Below, the biaxial strain in the (11-20) plane is varied for Ti6ZnSn (P-6m2) until its volume per atom lies within 0.02 Å³ of 16.68 Å³. The calculations were done in VASP with PBEsol. Calculations are available only at the following settings: -1, -0.5, 0, +0.5 and +1 %.

Starting at -0.5 %, we obtain 16.45 Å³. Given that the value is too low and that stretching a crystal usually gives it more volume, the appropriate next setting is +0.5 %. It yields 16.62 Å³. The last two runs, joined by a straight line, point to about +0.85 %. The nearest available setting is +1 %. It gives 16.72 Å³. The search ends without a match. Between +0.5 % and +1 % the result crosses 16.68 Å³, yet both miss the tolerance. +1 % comes closest, giving 16.72 Å³. By linear interpolation, the target would be reached near +0.80 %.